The density of HfTaV4 (R-3m) is to be brought to 10.172 g/cm³, within 0.020 g/cm³, by adjusting the biaxial strain in the (11-20) plane. Each setting is calculated with PBE using SIESTA. Calculations are available only at the following settings: -4.5, -3, -1.5 and 0 %.

The first setting tried is 0 %, and the value there is 9.841 g/cm³. The next run uses −1.5 % and gives 9.902 g/cm³. This choice follows from the value so far being too low, since stretching a crystal usually lowers its density. The step was in the right direction but fell short. A run further on, at −4.5 %, yields 10.162 g/cm³. As this falls within the tolerance, the search is complete.